Which of 10 crystals that contain manganese has a volume per atom of 13.33 Å³, within 0.30 Å³? The volume per atom is calculated for one candidate at a time, with PET-OMat-S in UPET. All candidates have a known mean atomic mass. The table gives these values.

| candidate | structure | mean atomic mass (u) |
|---|---|---|
| NaMnAsO4 | Pnma | 30.98 |
| MnZn2NiTe4 | Pmm2 | 94.35 |
| VMnB8 | P2/m | 19.24 |
| MnCoNi6 | Pmm2 | 58.25 |
| Mn3NiSb3As5 | Pm | 80.28 |
| Mn3CrCo4Ge4 | C2/m | 61.92 |
| Lu3Mn3Ga2Si | P-6 | 95.25 |
| MnCr3GaIn | P4mm | 65.91 |
| MnMoN | Imma | 54.97 |
| TiMnO3 | R-3 | 30.16 |

We choose candidates using a trend in earlier results for crystals that contain manganese. In these, the volume per atom is mostly larger when the mean atomic mass is higher.

1. First, VMnB8 is calculated. The result is 7.49 Å³.
2. This is under the target. Next is MnMoN, with a higher mean atomic mass of 54.97 u. The result is 11.03 Å³.
3. By a linear estimate, the target needs a mean atomic mass of about 78.18 u. Among the remaining crystals, Mn3NiSb3As5 is closest at 80.28 u. Its result is 17.79 Å³.
4. The last two results, on a straight line, put the target near 63.58 u in mean atomic mass. The nearest remaining candidate, Mn3CrCo4Ge4 (61.92 u), gives 12.31 Å³.
5. Joining the last two results by a straight line points to a mean atomic mass near 65.34 u. MnCr3GaIn is nearest among those left, with 65.91 u, and gives 13.46 Å³.

This crystal meets the target. The search took five runs.